## Search for the biaxial strain in the (100) plane that gives GaIn3As2N2 (P-4m2) the wanted density

At which biaxial strain in the (100) plane does the density of GaIn3As2N2 (P-4m2) reach 6.144 g/cm³, within 0.010 g/cm³? This was determined with PBEsol calculations in the unnamed code. Runs are restricted to -2, -1, 0, +1 and +2 %.

At +2 %, the initial value is 6.095 g/cm³. Given that stretching a crystal usually lowers its density, and that the value so far is too low, the next setting is +1 %. It gives 6.149 g/cm³. That is close enough to 6.144 g/cm³, and the search concludes after two runs. Exactly 6.144 g/cm³ would correspond to about +1.09 %, as interpolation between the runs shows.